Target bulk modulus: 66.62 GPa, within 8.00 GPa. Candidates: 12 crystals of space group Fm-3m. Calculated one by one, PBEsol, the unnamed code. Below is the volume per atom for every candidate, taken from earlier calculations.

\begin{tabular}{lr}
\hline
candidate & volume per atom (Å³) \\
\hline
InAg7 & 17.2 \\
Ba2ZrPdO6 & 13.4 \\
FeNi6Pt & 11.2 \\
ThGa12 & 21.8 \\
Ca6SiSnN2 & 22.0 \\
InPt7 & 15.5 \\
Zr2Ga6C & 16.0 \\
BaZr2PbO6 & 14.4 \\
AgPt7 & 15.1 \\
SrCaNb2O6 & 12.8 \\
Ba2AlOsO6 & 12.2 \\
Cs2SnBr6 & 35.1 \\
\hline
\end{tabular}

Earlier results on crystals of space group Fm-3m: as the volume per atom rises, the bulk modulus mostly falls. A larger volume per atom usually means a lower bulk modulus. This guides which candidate to try.

First calculation, Zr2Ga6C: 100.96 GPa. Too high. Next comes InAg7, whose volume per atom is larger at 17.2 Å³. Its result is 113.30 GPa. InAg7 does not follow the rule. Other factors besides volume per atom matter. Going on. Over target, so larger volume per atom next. Candidate ThGa12, volume per atom 21.8 Å³. Result: 63.21 GPa. This is the one. We stop here.